For 10 crystals with the zinc-blende structure, a minimum direct gap of 5.59 eV is sought, within 0.08 eV. One candidate at a time is calculated, using HSE06 in VASP. The crystal structures were relaxed beforehand with r2SCAN. This is a different method.

The candidates are listed below, with their known mean atomic mass.

\begin{tabular}{lr}
\hline
candidate & mean atomic mass (u) \\
\hline
ZnTe & 96.5 \\
AlN & 20.5 \\
AlAs & 51.0 \\
BeTe & 68.3 \\
ZnSe & 72.2 \\
GaP & 50.3 \\
BSb & 66.3 \\
ZnS & 48.7 \\
GaN & 41.9 \\
CuI & 95.2 \\
\hline
\end{tabular}

Earlier results are available for crystals with the zinc-blende structure. They show that those with a higher mean atomic mass mostly have a smaller minimum direct gap, and the candidates are chosen accordingly. For GaP, taken first, a minimum direct gap of 2.87 eV is found. The value is too low. The next candidate, AlN, has a lower mean atomic mass (20.5 u). For it, 5.56 eV is obtained. This is the crystal that was looked for, and the search ends.